Which of 9 crystals that contain magnesium has a band gap of 1.238 eV, to within 0.200 eV? We calculate the band gap with HSE06 in VASP, one candidate at a time. The crystal structures had been relaxed beforehand with a different method, PBE.

For each candidate the mean atomic mass is known in advance, as shown in the following table.

```
candidate           mean atomic mass (u)
MgSO4 (Cmcm)                        20.1
Mg2AsI (R3m)                        62.6
MgZn2CdSe4 (P-42m)                  72.9
Mg2CdN2 (P-3m1)                     37.8
Mg4CdSe5 (I-4m2)                    60.4
MgS (zinc blende)                   28.2
MgZnSiGeO6 (R3)                     28.6
MgZnO2 (R3m)                        30.4
Mg2SeS (P-4m2)                      39.9
```

Among crystals that contain magnesium, a higher mean atomic mass has mostly gone together with a smaller band gap in earlier results, and we use this to choose.

We calculate Mg2SeS first and obtain 3.744 eV.

To bring the value down, we pick Mg2AsI, whose mean atomic mass of 62.6 u is higher. This yields 1.409 eV.

This result is within the tolerance of the target value, so the search stops, having needed two runs.